Which biaxial strain in the (001) plane gives AlIn4As4P (Cm) a band gap of 0.923 eV, within 0.009 eV? We find out by calculation with HSE06 in VASP. These calculations use structures that were relaxed with r2SCAN. Only the settings -1, 0, +1 and +2 % are open to us.

At 0 %, the first run yields 0.959 eV.

This value is too high. One run does not show which way to go. So a second run is made at +1 %, and it gives 0.919 eV.

The target was 0.923 eV. This result lies within the tolerance, so we stop after two runs.